The share of Ga replaced by Al at which Ga4GeSb2Te (I-42m) has the wanted band gap

I looked for the share of Ga replaced by Al at which the band gap of Ga4GeSb2Te (I-42m) hits 0.909 eV (tolerance 0.030 eV), using PBEsol in the unnamed plane-wave code. Runs are only available at 25, 50, 75 and 100 %.

I started at 50 % and got 0.618 eV.

Too low. With one point the direction is unclear, so a second run at 100 % gives 0.930 eV.

Close enough to 0.909 eV, so that ends the search after two runs.

Interpolated, the exact value 0.909 eV falls at about 96.6 %.